Biaxial strain in the (11-20) plane and the in-plane stress of ScBO3 (R-3c)

The aim is to find the biaxial strain in the (11-20) plane at which the in-plane stress of ScBO3 (R-3c) reaches 4.213 GPa, within 0.500 GPa. Calculations with PBE in VASP 6.6.1 are used to answer this. Because the runs were restricted to -2, -1, +1 and +2 %, intermediate settings are not considered here.

At +2 %, the initial calculation yields 5.237 GPa. As the result is too high and more stretching needs more tensile stress, the search moves to −1 %. That run gives −2.931 GPa. Between −1 % and +2 % the value passes the target, so the calculation continues at +1 %, giving 2.719 GPa. The target 4.213 GPa falls between the results for +1 % and +2 %, which are adjacent settings. Both miss the tolerance. Closest: +2 %, at 5.237 GPa. A straight line between the two results crosses the target near +1.6 %.